### Search among crystals that contain sulfur for a target volume per atom

This entry searches 15 crystals that contain sulfur for one with a volume per atom of 23.291 Å³, within 0.500 Å³. Candidates are calculated one by one with MACE-MPA-0 in MACE. The mean atomic mass is known for all candidates and is given here.

| candidate | structure | mean atomic mass (u) |
|---|---|---|
| Ga3TlS4 | I422 | 67.72 |
| ZnCd2Se2S | I-4m2 | 80.03 |
| Hf2S | P6_3/mmc | 129.68 |
| Li3SbS4 | I-42m | 33.85 |
| SnSeS | Cm | 76.58 |
| Sn4Se3S | Pm-3m | 92.98 |
| LiNbS3 | R-3c | 39.21 |
| Zn3Cd2S5 | R3m | 58.13 |
| Hg4SnS5 | R-3m | 108.14 |
| Cu2SeSO8 | Amm2 | 30.51 |
| FeCo2S4 | spinel | 43.14 |
| TiS2 | Pca2_1 | 37.33 |
| LaAgTeS | P2_1/c | 101.61 |
| Zn2GaAgS4 | I-42m | 54.57 |
| Nb2S5 | C2 | 49.44 |

Earlier results for crystals that contain sulfur show that a higher mean atomic mass mostly goes with a larger volume per atom. This guides the choice. First candidate: Sn4Se3S, with 27.096 Å³. Too high. Next is a crystal with a lower mean atomic mass, Ga3TlS4 at 67.72 u. Result: 23.349 Å³. This crystal meets the target. Done.